### Search over pressure for the lattice parameter a of ScNbO4 (P-4m2)

ScNbO4 (P-4m2): vary pressure until the lattice parameter a is 3.513 Å (tolerance 0.001 Å). Calculated with PBE using Quantum ESPRESSO. Runs are available only at 0, 2, 4 and 6 GPa.

First run at 4 GPa gives 3.494 Å. Because pressure usually shortens the lattice parameters, a value that is too low calls for a step toward 2 GPa. Run at 2 GPa: 3.503 Å. Estimate by straight line: -0.2 GPa. Next run at 0 GPa: 3.513 Å. This is within the tolerance around the target of 3.513 Å, so the search ends here after three runs.